The mean nearest-neighbour distance of LaFeSi (P4/nmm) should come to 2.5061 Å, within 0.0030 Å. I searched for the pressure that does this, using PBEsol in VASP. Keep in mind that the settings are limited to 0, 5, 10 and 15 GPa.

The starting point was 0 GPa, which gave 2.5312 Å. We are too high at this point. It is known that pressure usually brings the atoms closer together. That points to 5 GPa, which gives 2.5077 Å. This lies within the tolerance of the target. The search took two runs.